Our task is to locate the share of Sb replaced by As that brings the volume per atom of AlGaIn2Sb4 (Pmm2) to 26.3 Å³, within 0.3 Å³, by means of PET-OMat-S calculations in UPET 0.3.1. The search is restricted to the settings at which runs can be performed, namely 0, 25, 50, 75 and 100 %.

We begin at 75 %, which yields 28.0 Å³. This is too high. With a single run the direction is not yet known, so a second run is made at 100 %. It gives 26.5 Å³. This lies within the tolerance of the target, and the search ends here after two runs.